The question is at which biaxial strain in the (0001) plane the volume per atom of HfPd2Te4Se2 (P3m1) reaches 23.4 Å³, within 0.1 Å³. Calculations with PBE+D3(BJ) in GPAW 26.7.0 are used to answer it. The accessible settings are limited to -1.6, -0.8, 0, +0.8 and +1.6 %.

The initial run is made at +0.8 % and gives 24.0 Å³. The value so far is too high. It is known that stretching a crystal usually gives it more volume. The next run therefore uses -0.8 %, which gives 23.6 Å³. A straight line through the last two runs reaches the target at about -1.60 %. The nearest available setting is -1.6 %, which gives 23.4 Å³. This result is within the tolerance. No further run is needed.

For reference, the runs are listed below. The order follows the sequence of the calculations.

```
strain (%)  volume per atom (Å³)
0.8                         24.0
-0.8                        23.6
-1.6                        23.4
```